Which pressure gives K3NaCrCl6 (R-3m) a mean nearest-neighbour distance of 2.6361 Å, within 0.0080 Å? Runs with MACE-MPA-0 in MACE settle this. Only 0, 2, 4 and 8 GPa may be used as settings for the runs.

Starting at 0 GPa, the calculation gives 2.7307 Å. The current result is too high. Given that pressure usually brings the atoms closer together, 4 GPa is the sensible next choice, and it yields 2.6355 Å. The result agrees with the target of 2.6361 Å within the tolerance, so no further runs are needed. Exactly 2.6361 Å corresponds, by interpolation, to about 3.97 GPa.